Which of 12 crystals of space group P-6m2 has a maximum atomic spin moment of 3.19 μB, within 0.10 μB? The maximum atomic spin moment is calculated for one candidate at a time with PBE in Quantum ESPRESSO. Structures had previously been relaxed with PBEsol.

From earlier calculations, the candidates have the following densities of states near the Fermi level.

| candidate | DOS within 0.2 eV of the Fermi level (states/eV per atom) |
|---|---|
| Fe3Ni3Sn2 | 0.844 |
| Mn2CoPdGe2 | 0.735 |
| Ru4SiGe | 1.276 |
| Y2MnFeO6 | 0.278 |
| Mn2FeCoGe2 | 0.728 |
| CoW6Mo | 1.212 |
| MnGa2PbO6 | 0.140 |
| Co6WMo | 0.720 |
| Mn2CoNiGe2 | 0.741 |
| Mn2CoCuGe2 | 0.691 |
| Mn3Fe3GeSn | 0.807 |
| Ca3TiAs2C | 0.557 |

Candidates are selected according to a trend among crystals of space group P-6m2: earlier results show that a higher density of states near the Fermi level mostly goes with a smaller maximum atomic spin moment.

For Ca3TiAs2C, the first candidate, the maximum atomic spin moment comes out as 0.51 μB.

To raise the result, MnGa2PbO6, with a lower density of states near the Fermi level of 0.140 states/eV per atom, is calculated next: 3.10 μB.

This crystal is therefore the one sought, and the search ends.